The task is to find the biaxial strain in the (010) plane that gives Ta2WCN2 (Pm) a density of 14.0 g/cm³, to within 0.1 g/cm³. The density is calculated with PET-MAD-S 1.6 in UPET. Only the settings -2.4, -1.2, 0, +1.2 and +2.4 % can be computed.

A first calculation at 0 % gives 14.3 g/cm³.

The value so far is too high. It is known that stretching a crystal usually lowers its density. The next setting is therefore +1.2 %, on the side this points to. It gives 14.0 g/cm³.

The result falls within the tolerance around the target. The search is complete after two runs.